For 11 films that contain iodine I look for a surface energy of 0.48 J/m², allowing 0.02 J/m². The surface energy is calculated in VASP 6.6.1 with PBEsol, one candidate after another.

From earlier calculations, the candidates have the mean nearest-neighbour distances shown here.

| candidate | crystal structure | film | mean nearest-neighbour distance (Å) |
|---|---|---|---|
| MgScSe2I(100) | I-4m2 | 6.4 Å | 2.61 |
| Zn2PI(11-20) | R3m | 6.0 Å | 2.35 |
| LiIO3(10-10) | P6_3 | 9.4 Å | 1.85 |
| KSr2AsI2(11-20) | P-6m2 | 4.5 Å | 3.14 |
| KI(001) | rock salt | 17.5 Å | 3.49 |
| Ca2IN(11-20) | R-3m | 7.5 Å | 2.51 |
| InAg2IN2(100) | I-4m2 | 8.5 Å | 2.28 |
| Sn2IF3(110) | Cmcm | 8.1 Å | 2.33 |
| Cu2IN(100) | C2 | 9.3 Å | 1.98 |
| CsPbI3(010) | Pnma | 9.5 Å | 3.18 |
| Au4IN(100) | I-4m2 | 3.6 Å | 2.11 |

The choice is guided by a trend seen earlier for films that contain iodine. Where the mean nearest-neighbour distance is larger, the surface energy is mostly lower.

The first candidate is Zn2PI(11-20), and its surface energy comes out as 0.36 J/m². To bring the value up I take Cu2IN(100), whose mean nearest-neighbour distance of 1.98 Å is smaller. It yields 0.34 J/m². Contrary to the rule of thumb, Cu2IN(100) lands further from the target. The mean nearest-neighbour distance evidently does not decide everything, and the search goes on. To bring the value up I take LiIO3(10-10), whose mean nearest-neighbour distance of 1.85 Å is smaller. It yields 0.47 J/m². This crystal fits 0.48 J/m², and it ends the search after three runs.